**Finding the strain along [0001] under uniaxial stress that gives Ga3InSeS3 (P3m1) a chosen band gap**

This section looks for the strain along [0001] under uniaxial stress at which the band gap of Ga3InSeS3 (P3m1) comes to 2.933 eV (to within 0.020 eV). The calculations use r2SCAN0 in VASP. Before these calculations, the structures were relaxed with PBE+D3(BJ). Calculations can be run only at the following settings: -3, -2, -1 and 0 %.

We begin at 0 %, which gives 2.981 eV. With the first setting already at the limit of the range and its result too high, every remaining candidate lies on one side. Next in line is -1 %, with a result of 2.897 eV. No available setting meets the tolerance. The neighbouring settings -1 % and 0 % give results on either side of 2.933 eV, and the closest is -1 %, at 2.897 eV. Interpolating linearly between them, the target would be reached at roughly -0.6 %.